I want to find the share of Mg replaced by Ca at which Mg4CdO5 (Immm) has a volume per atom of 10.41 Å³, within 0.20 Å³. For this I use MACE-MPA-0 in MACE 0.3.16. For this question I work with the settings 0, 25, 50, 75 and 100 % only, because those are the ones at which a run can be done.

The first run, at 75 %, gives 13.13 Å³. Too high, then. I do not yet know which way to move, so I try 100 %, which gives 13.98 Å³. The direction was wrong, so I turn round and go to 50 %. This gives 12.23 Å³.

The last step went the right way but not far enough, so I go on to 25 %. This gives 11.46 Å³. Right direction, too small a step. Moving on to 0 %, I find 10.53 Å³. This is close enough to the target of 10.41 Å³, and the search ends after five runs.